The task: find the pressure at which K2Te (antifluorite) has a volume per atom of 38.425 Å³, within 0.400 Å³. We calculate with r2SCAN+D3(BJ) in GPAW. We restrict the search to 0, 1, 2, 3 and 4 GPa, since these are the only settings at which a run is possible.

At 0 GPa, our first run yields 44.218 Å³. The value so far is too high. Since pressure lowers the volume per atom, we move to 2 GPa, which gives 39.888 Å³. A linear estimate from the last two runs points to about 2.7 GPa. We run at 3 GPa, the closest setting we have, and get 38.370 Å³. That value lies close enough to the target, 38.425 Å³, and we stop after three runs.